Which of these 10 films with (111) faces has a work function of 3.129 eV, within 0.090 eV? To find out, I calculate the work function for one candidate at a time with r2SCAN in the unnamed plane-wave code.

We already have the mean nearest-neighbour distance of each candidate from earlier calculations. I have listed them here:

| candidate | crystal structure | film | mean nearest-neighbour distance (Å) |
|---|---|---|---|
| In(111) | – | 9 Å, In at the surface | 3.1892 |
| La3In(111) | Cu3Au type | 8.8 Å | 3.4090 |
| TiPt3(111) | Cu3Au type | 9.0 Å | 2.6267 |
| NbCd3(111) | Cu3Au type | 7.3 Å | 2.9715 |
| CoSi2(111) | fluorite | 9.3 Å | 2.2859 |
| GdZrPt6(111) | – | 9 Å, Zr at the surface | 2.7980 |
| Ac3La(111) | Cu3Au type | 9.4 Å | 3.8697 |
| Sc6In2O(111) | Fm-3m | 15.4 Å | 2.4296 |
| PdTe2(111) | Pa-3 | 7.6 Å | 2.6629 |
| Al3Sb2(111) | – | 12 Å, Sb at the surface | 2.8513 |

For films with (111) faces, earlier results suggest that the mean nearest-neighbour distance and the work function mostly move in opposite directions: a larger mean nearest-neighbour distance tends to mean a smaller work function. I chose the candidates with this in mind.

Starting with Sc6In2O(111), the result was 3.896 eV. That is too high, so the next candidate has a larger mean nearest-neighbour distance: Al3Sb2(111), with 2.8513 Å. It gave 4.091 eV. Here the rule of thumb failed: Al3Sb2(111) moved the result away from the target. Other things besides the mean nearest-neighbour distance play a part, and the search went on. Since the result is above the target, I moved to a larger mean nearest-neighbour distance and took La3In(111) (3.4090 Å), which gave 3.093 eV. Since that is close enough to 3.129 eV, this crystal is the one the search was meant to find, and the search ends after three runs.